This memo sets out a search for the strain along [11-20] under uniaxial stress giving SrBi2O6 (P-31m) a refractive index at 193 nm of 1.97 within 0.01, using r2SCAN (shifted to the DD-r2SCANH gap) calculations in VASP. Runs are limited to 0, +1, +2 and +3 %, and no intermediate settings are available.

Starting at +1 %, the value obtained is 2.03.

The result exceeds the target, but one run cannot show the trend. A second run at +2 % gives 2.00.

On a linear estimate the target lies at roughly +3.0 %, so the next run was at +3 %. It gives 1.97.

The value falls within tolerance, which concludes the search after three runs.

The following table summarises every run, in the sequence in which each was made.

```
strain (%)  refractive index at 193 nm
1                                 2.03
2                                 2.00
3                                 1.97
```